The goal is a volume per atom of 26.21 Å³, within 0.60 Å³. The candidates are 9 crystals that contain iron. We calculate them one after the other with PBE, using VASP 6.6.1. We already know the mean atomic mass of all candidates. The table gives it.

```
candidate    structure  mean atomic mass (u)
InFe3O6             R3                  37.8
Er3FeSi3          C2/m                  91.7
Sc2Fe3CoSi4       Pma2                  42.9
FeCo3Si3Ge          R3                  48.7
Nd2Ga5Fe12        R-3m                  68.8
Ca2FeMoBi4       P-4m2                 133.5
FeCoNi2           P4mm                  58.0
Sm10Cd3Fe     P6_3/mmc                 135.5
Fe2NiNO           I4mm                  40.1
```

Among crystals that contain iron, the volume per atom is mostly larger where the mean atomic mass is higher. This is known from earlier results. We choose candidates with it in mind.

First we calculate FeCoNi2. Its volume per atom is 11.11 Å³. The result is too low. Next comes a crystal with a higher mean atomic mass. We take Sm10Cd3Fe (135.5 u) and get 29.53 Å³. The value is above the target. So the next crystal should have a lower mean atomic mass. Ca2FeMoBi4 has 133.5 u, and it gives 26.58 Å³. So this crystal is the one we wanted. We stop.